How the thickness of a film with (11-20) faces can be chosen to give AlGaPN (P3m1) a set minimum direct gap

We now ask at which thickness of a film with (11-20) faces the minimum direct gap of AlGaPN (P3m1) reaches 1.321 eV, to within 0.030 eV, and we answer this with calculations using LDA in CP2K. The starting point for these calculations was a set of structures already relaxed with PBEsol. The only settings at which we can run the calculation are 3.5, 5.2, 7 and 8.7 Å.

The first run, at 7 Å, gives 1.214 eV. Since the result is too low and one point does not reveal the direction, we try 3.5 Å next and obtain 2.495 eV.

The results at 3.5 Å and 7 Å bracket the target. We therefore run at 5.2 Å, between the two, and obtain 1.301 eV. This meets the target of 1.321 eV within the tolerance, which brings the search to an end.